A target minimum direct gap among crystals that contain zinc

Among 11 crystals that contain zinc, which one has a minimum direct gap of 0.984 eV? The tolerance is 0.080 eV. Candidates are calculated one after another with r2SCAN+rVV10 in VASP 6.6.1. Before these calculations, all structures had been relaxed with r2SCAN. For every candidate, the mean atomic mass is known in advance. It is listed below.

```
candidate           mean atomic mass (u)
Zn3Cd3Te5Se (P3m1)                   104
ZnCd2HgS4 (P3m1)                      77
ZnSiO3 (R-3)                          28
ZnCd2HgSe4 (P3m1)                    101
Zn3Te2S (P3m1)                        81
MgZnTe2 (R3m)                         86
MgZn2CdO4 (Amm2)                      41
V2ZnO6 (C2/m)                         29
ZnCd2HgTe4 (P3m1)                    125
ZnCdO2 (Cm)                           52
Zn3P2 (Ia-3)                          52
```

Earlier results for crystals that contain zinc show that those with a higher mean atomic mass mostly have a smaller minimum direct gap. This trend guides the choice of candidates.

First, ZnCd2HgSe4 is calculated. The result is 0.495 eV. The target is higher than this result. A candidate with a lower mean atomic mass is therefore chosen. Zn3Te2S, at 81 u, gives 0.817 eV. The target is estimated at a mean atomic mass of about 71 u by a straight line through the last two points, and ZnCd2HgS4, with 77 u, is the closest remaining choice. It gives 1.011 eV. This crystal meets the requirement. The search ends after three runs.